The aim is to find the strain along [0001] under uniaxial stress at which the density of CdS (wurtzite) reaches 4.80 g/cm³, to within 0.01 g/cm³. Calculations with PET-OMAD-S in UPET are used for this. No settings other than -2.4, -1.2, 0, +1.2 and +2.4 % are available for calculation.

At -2.4 %, the first result is 4.89 g/cm³. With the result too high and given that stretching a crystal usually lowers its density, the search moves to 0 %: 4.85 g/cm³.

By a linear estimate the target lies at about +3.0 %. The nearest setting is +2.4 %, and it returns 4.81 g/cm³. That meets the target of 4.80 g/cm³ within the tolerance, and the search stops after three runs.